Finding the pressure at which Pd (fcc) reaches a given lattice parameter a

The task is to find the pressure at which Pd (fcc) has a lattice parameter a of 3.848 Å, within 0.002 Å, using revTPSS in VASP. Calculations are available only at the following settings: 0, 1.5, 3, 4.5 and 6 GPa.

At 0 GPa, the first run yields 3.878 Å. The result is too high, and because pressure usually shortens the lattice parameters, the next setting is 3 GPa. It yields 3.860 Å.

A straight line through the last two runs reaches the target at about 5.0 GPa. The nearest available setting, 4.5 GPa, gives 3.851 Å. The change was in the right direction but too small. Going on to 6 GPa gives 3.843 Å. No available setting meets the target of 3.848 Å. The results for the neighbouring settings 4.5 GPa and 6 GPa bracket it, but neither lies within the tolerance. The closest is 4.5 GPa, with 3.851 Å. A straight line between the two results reaches the target at about 5.1 GPa.